The thickness of a film with (11-20) faces is sought at which MgGeN2 (P3m1) has an ionisation energy of 5.30 eV (tolerance 0.02 eV). Runs are done with SCAN in VASP. Structures used here come from an earlier relaxation with PBEsol. The search is confined to 6.4, 8, 9.6 and 11.2 Å, since runs are possible at these settings only.

The first run, at 8 Å, gives 5.13 eV.

Too low. With one point the trend is unknown, so 6.4 Å is tried next, giving 5.29 eV. This agrees with the target within tolerance, which ends the search.